The target is a longitudinal speed of sound of 6.20 km/s, within 0.10 km/s, and the candidates are 10 crystals of three elements. Calculations with PET-OMat-S in UPET are run for one candidate after another. Earlier calculations provide the volume per atom for every candidate, as shown in the following table.

\begin{tabular}{lrr}
\hline
candidate & structure & volume per atom (Å³) \\
\hline
HfTiGe2 & R-3m & 18.79 \\
MnFePd2 & P4/mmm & 14.40 \\
HfNbO4 & Cmmm & 12.56 \\
Al3Co4Ge & Pmmm & 11.74 \\
CaCuO2 & P4/mmm & 12.01 \\
ZrTaC2 & P-3m1 & 12.08 \\
Co2PdPt & Pmmm & 13.37 \\
NbCo2Rh & P4/mmm & 13.07 \\
Al5B2N7 & R3m & 9.35 \\
Cu6Br3N & Fm-3m & 17.48 \\
\hline
\end{tabular}

Previous results for crystals of three elements point to a common trend, in which candidates with a larger volume per atom mostly have a lower longitudinal speed of sound. This trend is used to pick the next candidate.

The first calculation is for Cu6Br3N. Its longitudinal speed of sound comes out as 3.21 km/s.

Because the value is too low, the search turns to NbCo2Rh, which has a smaller volume per atom (13.07 Å³). The calculation gives 6.25 km/s.

That meets the target of 6.20 km/s within the tolerance, and the search stops after two runs.